At what share of Ga replaced by Mg does AlGa2Sb3 (C222_1) have a lattice parameter a of 6.1698 Å, within 0.0010 Å? PET-MAD-S 1.6 runs in UPET 0.3.1 are used to find out. At 0, 6.25, 12.5 and 25 % a run is possible, and at no other setting.

Starting at 6.25 % yields 6.1630 Å. The value falls short of the target. To find the direction, a second run is made at 0 %. Result: 6.1517 Å.

From the last two runs, a linear estimate gives roughly 10.0 %. 12.5 % is the nearest setting on offer, and it yields 6.1701 Å. This lies within the tolerance. Done in three runs.